## Screening crystals of space group Pm that contain nitrogen by density of states near the Fermi level

Using PBE in GPAW, we calculate the density of states near the Fermi level of 11 crystals of space group Pm that contain nitrogen one at a time until one reaches 0.216 states/eV per atom, within 0.020 states/eV per atom. All structures here are relaxed beforehand with PBEsol.

Our starting point is the mean atomic mass of each candidate, listed below.

| candidate | mean atomic mass (u) |
|---|---|
| Al4AsPN2 | 30 |
| Al2Ga2AsN3 | 39 |
| Ga4AsPN2 | 52 |
| ZrNb3CN3 | 53 |
| Al2Ga2SbN3 | 45 |
| CrW3CN3 | 82 |
| GaInSbN | 80 |
| Ta3CrCN3 | 81 |
| TaNbCN | 75 |
| In4AsPN2 | 74 |
| AlGaPN | 35 |

For crystals of space group Pm that contain nitrogen, earlier results link a higher mean atomic mass to a higher density of states near the Fermi level in most cases. We let this steer the search.

We begin the search with ZrNb3CN3 and obtain 0.382 states/eV per atom. That is too high, so we turn to a crystal with a lower mean atomic mass: AlGaPN, with 35 u. It gives 0.073 states/eV per atom. Linear estimate: a mean atomic mass of about 43 u. Among the remaining crystals, Al2Ga2SbN3 (45 u) comes nearest, and its result is 0.235 states/eV per atom. So this is the crystal we want. The search takes three runs in total.